Target: a volume per atom of 24.54 Å³ ± 0.01 Å³ for Ga2Se3 (Cc). Parameter varied: strain along [010] under uniaxial stress. Method: PBEsol, GPAW. Calculations can be carried out at the following settings only: -0.5, 0, +0.5 and +1 %.

At 0 % the first result is 24.47 Å³.

The current result is too low. It is known that stretching a crystal usually gives it more volume, so the search moves to +1 %, where the value is 24.61 Å³.

A straight line through the last two runs reaches the target at about +0.50 %. The nearest available setting is +0.5 %, which gives 24.54 Å³.

This meets the target of 24.54 Å³ within the tolerance, and the search stops here.